We want the pressure at which RbIn6Ag4 (P-6m2) has a mean nearest-neighbour distance of 2.86 Å. A deviation of up to 0.01 Å is acceptable. The calculations use PBEsol in GPAW 26.7.0. The allowed settings are 0, 2, 4 and 8 GPa, and no others.

A first calculation at 8 GPa yields 2.80 Å. The value so far is too low. We know that pressure usually brings the atoms closer together. This tells us which side to search. The next setting is 2 GPa, and it gives 2.89 Å. From the last two points, a straight line predicts the target at roughly 4.0 GPa. We choose 4 GPa, which is closest. The result is 2.86 Å. This lies within the tolerance, so we are done.